Among 8 crystals of three elements, I want the one whose extinction coefficient at 193 nm comes to 1.6 within 0.1. The extinction coefficient at 193 nm is calculated with HSE06 in VASP, candidate by candidate. Table of minimum direct gap for the candidates, taken from earlier calculations:

| candidate | minimum direct gap (eV) |
|---|---|
| InAgSe2 (I-42d) | 1.0 |
| LiVO3 (R-3) | 4.2 |
| AlAgSe2 (I-42d) | 2.3 |
| NaCdF3 (cubic perovskite) | 6.5 |
| GeSnO3 (cubic perovskite) | 3.5 |
| Li3NbO4 (I-43m) | 5.7 |
| Mg5ZnO6 (P-6m2) | 4.6 |
| SiSn6O8 (F-43m) | 2.6 |

I go by a trend from earlier results for crystals of three elements: the ones with a larger minimum direct gap mostly have a lower extinction coefficient at 193 nm. I start with NaCdF3: 0.0. Below target, so I go to SiSn6O8, with a smaller minimum direct gap of 2.6 eV, and get 1.4. The linear estimate from the last two results is a minimum direct gap of roughly 2.0 eV. The closest remaining candidate is AlAgSe2, at 2.3 eV. Result: 1.6. It matches 1.6 within the tolerance, so this is the crystal I wanted.